### Search for the pressure at which TiVSi2 (Cmmm) reaches a set lattice parameter a

I want to find the pressure at which TiVSi2 (Cmmm) has a lattice parameter a of 3.4280 Å, within 0.0060 Å. For this, I run PET-MAD-S 1.6 calculations in UPET 0.3.1. The protocol allows runs at 0, 4, 8 and 12 GPa and at no other settings.

Run 1 is at 0 GPa. It gives 3.5110 Å. The result so far is too high. Since pressure usually shortens the lattice parameters, I move to 4 GPa, which gives 3.4752 Å.

I estimate the target at about 9.3 GPa with a straight line through the previous two runs. Running at 8 GPa, the nearest setting, I obtain 3.4406 Å. The last step went the right way, but not far enough. I go on to 12 GPa and obtain 3.4095 Å. Between 8 GPa and 12 GPa there is no further setting to try, and the target of 3.4280 Å falls between their results. Neither is within the tolerance. Closest: 8 GPa, giving 3.4406 Å. Linear estimate for the target: about 9.6 GPa.